### Determination of the thickness of a film with (11-20) faces at which LiHF2 (R-3m) attains a target electron affinity

The thickness of a film with (11-20) faces at which the electron affinity of LiHF2 (R-3m) reaches 1.036 eV, within 0.004 eV, was sought by calculations at the HSE06@PBE level with GPAW 26.7.0. All structures had been relaxed previously, using PBE. No runs can be carried out except at 4.6, 6.1, 7.6 and 9.1 Å.

A first calculation was made at 9.1 Å, yielding 1.020 eV. A value below the target was obtained in the first run, which used a setting at one end of the range. The search is therefore continued on the one remaining side, with 7.6 Å. The result is 1.034 eV. The target of 1.036 eV is thus met within the tolerance, and the search is ended after two runs.